# Determination of the biaxial strain in the (001) plane at which ZrAl3 (I4/mmm) attains a prescribed mean nearest-neighbour distance

The following question is considered: at which biaxial strain in the (001) plane is a mean nearest-neighbour distance of 2.905 Å obtained for ZrAl3 (I4/mmm), within 0.005 Å? It is answered by calculations with PBE in CP2K 2026.2. The settings open to calculation are restricted to 0, +1.5, +3 and +4.5 %.

At 0 %, the first run yields 2.840 Å. The value obtained so far is too low. Since stretching a crystal usually moves its atoms apart, the next run is made at +3 %, which gives 2.906 Å.

This value lies within the tolerance of the target, so the search is concluded after two runs. Interpolation between the runs places the exact value of 2.905 Å at about +2.95 %.